To identify which of 11 crystals that contain vanadium has a formation energy of −0.8476 eV/atom within 0.0400 eV/atom, we calculate the candidates one at a time with PBE in CP2K. For each candidate, the mean nearest-neighbour distance is known from earlier calculations and appears in the table below.

```
candidate   structure  mean nearest-neighbour distance (Å)
HfTa2V4N7        C2/m                                 2.05
HfV2O6             C2                                 1.80
NbV         CsCl type                                 2.75
VW2Si6           C2/m                                 2.56
TaVCN             R3m                                 2.11
VWSi4          P4/mmm                                 2.56
VGaSb4Se10         Cm                                 2.51
TaVN2            Pmm2                                 2.15
TaVN2            P3m1                                 1.91
HfVSi2           Pmmm                                 2.63
VP          NiAs type                                 2.40
```

Among crystals that contain vanadium, a larger mean nearest-neighbour distance mostly goes with a higher formation energy in earlier results. We use this trend to choose the next candidate.

1. We start with NbV, whose formation energy comes out at 0.0362 eV/atom.
2. Since the result is too high, the next candidate has a smaller mean nearest-neighbour distance. For VP (2.40 Å), we obtain −0.8715 eV/atom.

This crystal meets the requirement, and no further candidates need checking.